The task is to find the share of S replaced by Se at which CoS2 (Pa-3) has a volume per atom of 15.22 Å³, within 0.10 Å³. I use r2SCAN in VASP for the calculations. For this exercise, runs are possible at 0, 37.5, 62.5, 87.5 and 100 % only.

I start at 37.5 % and get 14.51 Å³.

This is too low, and one run does not tell me which way to go. So I make a second run at 62.5 %, which gives 15.21 Å³.

This is within the tolerance of the target, so I stop here after two runs.